Problem: find a crystal among 13 crystals with the spinel structure with a minimum direct gap of 1.526 eV, within 0.090 eV. Method: calculate the minimum direct gap with PBE in VASP 6.6.1, candidate by candidate. The structures used here come from an earlier relaxation with PBEsol. Each candidate's mean atomic mass is already available, as the table shows.

\begin{tabular}{lr}
\hline
candidate & mean atomic mass (u) \\
\hline
ZnIn2O4 & 51 \\
In2CdS4 & 67 \\
ZnGa2O4 & 38 \\
Al2CdS4 & 42 \\
Sc2ZnO4 & 31 \\
Lu2MgS4 & 72 \\
ZnIn2S4 & 60 \\
ZnIn2Se4 & 87 \\
In2CdO4 & 58 \\
Mg2SiO4 & 20 \\
Lu2CdS4 & 84 \\
Ga2CdS4 & 54 \\
Lu2ZnS4 & 78 \\
\hline
\end{tabular}

Among crystals with the spinel structure, a higher mean atomic mass mostly goes with a smaller minimum direct gap, according to earlier results. We use this to choose the next candidate. We begin with Al2CdS4. Its minimum direct gap comes out as 2.602 eV. This is too high, so the next candidate should have a higher mean atomic mass: ZnIn2S4, with 60 u. It gives 1.506 eV. Since this result lies within the tolerance, this crystal is the one sought.